Which of 12 crystals of space group R-3m has a refractive index of 2.47, within 0.05? We calculate the refractive index one candidate at a time with PBEsol in the unnamed plane-wave code. The candidates and their minimum direct gaps, known from earlier calculations, are listed below.

```
candidate    minimum direct gap (eV)
Ca3Ta2O8                       4.081
Cs4GeSnCl12                    2.315
SiGe5N8                        2.127
Sc2AlIn2N5                     1.900
Sc2InBN4                       1.926
Sr3V2O8                        3.818
YGaN2                          1.917
Cs4HfGeCl12                    2.559
AlCuS2                         1.980
Cs4TiGeCl12                    2.269
Ba3Ta2O8                       4.576
Cs4ZrGeCl12                    2.564
```

Previous results for crystals of space group R-3m suggest that their refractive index mostly falls as the minimum direct gap rises, being lower where the minimum direct gap is larger. This relation guided which candidates were tried.

1. The first candidate is AlCuS2, whose refractive index comes out as 2.67.
2. The result is above the target, so Cs4GeSnCl12, with a larger minimum direct gap of 2.315 eV, is calculated next and gives 1.73.
3. The straight line through the last two points reaches the target at a minimum direct gap near 2.051 eV, and SiGe5N8, whose minimum direct gap of 2.127 eV is closest among those left, yields 2.57.
4. Following a linear estimate of about 2.149 eV for the minimum direct gap, we choose Cs4TiGeCl12, the closest remaining candidate at 2.269 eV, and obtain 1.77.

Taken together, the results so far and the rule that guided the search place the wanted crystal at a minimum direct gap between 2.127 eV and 2.269 eV, yet none of the candidates still untried falls in that interval. The closest result came from SiGe5N8, at 2.57, and the search ends here after four runs.